For ZrTiGe2O6 (I4mm) we seek the pressure that brings its density to 5.5 g/cm³, allowing a tolerance of 0.1 g/cm³. The calculations are run with PBEsol in GPAW. Runs are available at 0, 5, 10 and 15 GPa only, so the answer must be sought among these settings.

At 5 GPa the calculation gives 5.1 g/cm³. Our value is too low at this stage. Since pressure raises the density, the next setting to try is 15 GPa, and it gives 5.5 g/cm³. That result is close enough to the target of 5.5 g/cm³, and the search ends after two runs.